Calculations with MS2 in VASP 6.6.1 were run one candidate at a time to find which of 14 crystals that contain caesium had a minimum direct gap of 1.8 eV, within 0.2 eV.

The table below gives the formation energy for each candidate, taken from calculations made earlier.

| candidate | structure | formation energy (eV/atom) |
|---|---|---|
| Cs2PtGe2 | P-3m1 | -0.02 |
| Cs2PtSi2 | P-3m1 | 0.11 |
| CsLaS2 | R-3m | -2.03 |
| CsCdCl3 | cubic perovskite | -1.57 |
| CsYS2 | R-3m | -2.02 |
| CsCdF3 | cubic perovskite | -2.45 |
| CsCdBr3 | cubic perovskite | -1.38 |
| Cs2Y2S3O | Pm | -2.16 |
| CsBiS2 | R-3m | -0.82 |
| Cs2PbSe3 | C2/m | -0.85 |
| Cs2SnSe3 | C2/m | -1.03 |
| Cs2PtC2 | P-3m1 | -0.01 |
| CsLuS2 | R-3m | -1.92 |
| CsLuC2O6 | C2/c | -2.18 |

The choice of the next candidate followed earlier results for crystals that contain caesium, in which a higher formation energy was mostly accompanied by a smaller minimum direct gap. First, CsLuS2 was calculated, giving a minimum direct gap of 3.0 eV. Since the value was too high, the next candidate had a higher formation energy. This was Cs2SnSe3, with a formation energy of -1.03 eV/atom, and it gave 2.3 eV. Because the last result was too high, CsBiS2, with a higher formation energy of -0.82 eV/atom, was calculated next and gave 1.9 eV. That result matched 1.8 eV within the tolerance, so the search stopped after three runs.